# Finding the biaxial strain in the (110) plane that gives HgAl2Se4 (I-4) the wanted volume per atom

This section looks for the biaxial strain in the (110) plane that brings the volume per atom of HgAl2Se4 (I-4) to 25.9 Å³ within 0.1 Å³. Each run is a PBEsol calculation in VASP. Runs can only be done at the following settings: -3, -1.5, 0, +1.5 and +3 %.

We start at 0 % and get 25.3 Å³. The result so far is too low. Since stretching a crystal usually gives it more volume, the next run uses +3 %, which gives 26.4 Å³. The linear estimate from the last two runs is about +1.6 %. At +1.5 %, the nearest available setting, we get 25.9 Å³. This is within the tolerance of the target, so the search stops here.